This search looks for the share of Se replaced by S at which the lattice parameter a of Zn4HgTe2Se3 (R3m) comes to 4.11 Å, within 0.01 Å, using Stillinger-Weber in LAMMPS. For this question, the workflow performs runs at 0, 33.3, 66.7, 83.3 and 100 % and at no intermediate setting.

At 0 %, the first calculation yields 4.15 Å. Because the first run already sits at an extreme setting and its value is too high, the search can only move in one direction. The next run takes 66.7 % and yields 4.08 Å. A straight line through the two latest results meets the target near 38 %, so the next run uses 33.3 % and returns 4.11 Å. This lies within the tolerance of the target, so the search ends here.

The following table collects every run from this report in the order of execution.

```
share replaced (%),a (Å)
0,4.15
66.7,4.08
33.3,4.11
```